Using VASP with PBEsol, the workflow calculates the ionisation energy of 11 films with (11-20) faces one by one until it finds a value of 4.93 eV, within 0.05 eV.

Earlier calculations already provide the mean nearest-neighbour distance for every candidate, and these values are collected in the following table.

| candidate | crystal structure | film | mean nearest-neighbour distance (Å) |
|---|---|---|---|
| MgHgTeSe(11-20) | P3m1 | 6.7 Å | 2.6102 |
| Ba2TlPCl2(11-20) | P-6m2 | 8.9 Å | 2.9870 |
| B10Sb2P3N5(11-20) | – | 7 Å, Sb at the surface | 1.6503 |
| GaIn4Sb3As2(11-20) | R3m | 6.7 Å | 2.6767 |
| Ga4InAs2P3(11-20) | R3m | 7.9 Å | 2.3727 |
| AlGaHgO4(11-20) | R3m | 4.7 Å | 1.8317 |
| AlSb(11-20) | wurtzite | 13.0 Å | 2.6519 |
| SnPbTeSe(11-20) | R3m | 6.6 Å | 2.7966 |
| GaAlSb2(11-20) | R3m | 4.3 Å | 2.6130 |
| MgS2(11-20) | R-3m | 9.8 Å | 2.2292 |
| GaAlP2(11-20) | P3m1 | 7.7 Å | 2.3209 |

Since, among films with (11-20) faces, the ionisation energy has mostly been lower where the mean nearest-neighbour distance is larger, the workflow takes this into account when choosing the next candidate.

Beginning with GaIn4Sb3As2(11-20), the workflow obtains an ionisation energy of 4.73 eV. This is too low, so the next candidate should have a smaller mean nearest-neighbour distance. The choice is MgHgTeSe(11-20), whose mean nearest-neighbour distance is 2.6102 Å, and it gives 5.68 eV. This is too high, so the next candidate should have a larger mean nearest-neighbour distance. The choice is AlSb(11-20), whose mean nearest-neighbour distance is 2.6519 Å, and it gives 4.93 eV. This crystal is therefore the one the search was looking for, and the search ends after three runs.